### Crystals of space group C2/m: selection by band gap

Task: find which of 8 crystals of space group C2/m has a band gap of 2.28 eV, within 0.10 eV. Band gap calculated one candidate at a time with WC in ABINIT. Geometry from a prior relaxation with r2SCAN. Candidates with their known mean atomic mass:

| candidate | mean atomic mass (u) |
|---|---|
| LuGaO3 | 59 |
| V2Zn2O7 | 31 |
| V2ZnO6 | 29 |
| HfPtSn2Se8 | 104 |
| LiN3 | 12 |
| Si3SnO8 | 28 |
| NaN3 | 16 |
| Hf4Ti4C5 | 74 |

Previous results for crystals of space group C2/m: higher mean atomic mass, mostly smaller band gap. Used to order the candidates.

Began with V2Zn2O7, which gives 2.03 eV.

To bring the result up, V2ZnO6 is calculated next, with a lower mean atomic mass of 29 u. It gives 2.22 eV.

That meets the target of 2.28 eV, so this crystal is the one looked for. Stopped after two runs.